## Density across crystals that contain gallium

This entry looks for a density of 5.19 g/cm³, to within 0.10 g/cm³, among 9 crystals that contain gallium, calculating one candidate at a time with PET-MAD-S 1.6 in UPET.

Candidates and their known mean atomic mass:

\begin{tabular}{lrr}
\hline
candidate & structure & mean atomic mass (u) \\
\hline
AlGa2AsN2 & C222\_1 & 44.9 \\
GaIn6Sb2As5 & R3m & 98.3 \\
Ga4In2Sb3N3 & Cm & 76.3 \\
AlGaAsN & Pc & 46.4 \\
AlGa4Sb4As & Cm & 86.8 \\
Al5GaP2N4 & P3m1 & 26.9 \\
GaCuSeS & Pmm2 & 61.1 \\
LaGaPd2Sb & P4/nmm & 108.6 \\
GaB3P4 & Cm & 28.3 \\
\hline
\end{tabular}

Within crystals that contain gallium, earlier results mostly pair a higher mean atomic mass with a higher density. The selection follows this.

1. First candidate: Al5GaP2N4, with a density of 3.37 g/cm³.
2. Since this falls short, a candidate with a higher mean atomic mass is chosen: GaCuSeS (61.1 u), which returns 5.03 g/cm³.
3. With the value too low, AlGa4Sb4As comes next for its higher mean atomic mass of 86.8 u, and it gives 5.20 g/cm³.

That matches the target within tolerance, and the search ends with this crystal.